## Finding the strain along [0001] under uniaxial stress that gives TaWMoN3 (R3) a set density

Using Quantum ESPRESSO with PBEsol, we change the strain along [0001] under uniaxial stress for TaWMoN3 (R3) until its density lies within 0.007 g/cm³ of 13.832 g/cm³. No setting other than -0.75, 0, +0.75 and +1.5 % can be run.

At 0 %, the first result is 13.779 g/cm³. So far the result is too low, and stretching a crystal usually lowers its density. The search therefore moves to -0.75 % and obtains 13.828 g/cm³. That meets the target 13.832 g/cm³ within the tolerance. Search complete after two runs.